We vary the biaxial strain in the (001) plane for YScIn2N4 (Pm). The goal is a volume per atom of 13.4 Å³, within 0.1 Å³. The calculations use r2SCAN in VASP 6.6.1. Settings in between cannot be run. The allowed settings are -1.5, 0, +1.5 and +3 %.

A first run at 0 % gives 12.9 Å³. Our value is too low. It is known that stretching a crystal usually gives it more volume. This points to +3 % as the next setting. With +3 %, the value is 13.4 Å³. At +3 %, the result is 13.4 Å³. This lies within the tolerance. The search ends after two runs.